**A target longitudinal speed of sound among crystals of space group C2/m**

Among 9 crystals of space group C2/m, I looked for one with a longitudinal speed of sound of 5.3 km/s, give or take 0.2 km/s. Each candidate was calculated separately with PBEsol in the unnamed plane-wave code. Earlier calculations give the following mean nearest-neighbour distance for the candidates:

| candidate | mean nearest-neighbour distance (Å) |
|---|---|
| V2NiS4 | 2.2959 |
| Ba2SrCaLi4Bi4 | 3.0340 |
| Y2Si2Se7 | 2.3664 |
| ReGe2 | 2.5335 |
| W6Mo | 2.7243 |
| MgZn4O5 | 2.1156 |
| Co3Ni2Si10 | 2.2852 |
| Sc4AlInN6 | 2.1600 |
| SrCaCd4P4 | 2.6797 |

What helps here is that, in earlier results for crystals of space group C2/m, a larger mean nearest-neighbour distance has mostly come with a lower longitudinal speed of sound. So the mean nearest-neighbour distance can guide which one to check.

First up: SrCaCd4P4, with a longitudinal speed of sound of 4.6 km/s. Too low means going to a smaller mean nearest-neighbour distance. For ReGe2 (mean nearest-neighbour distance 2.5335 Å) the result is 5.2 km/s. It's within the tolerance, so this is the one. Total: two runs.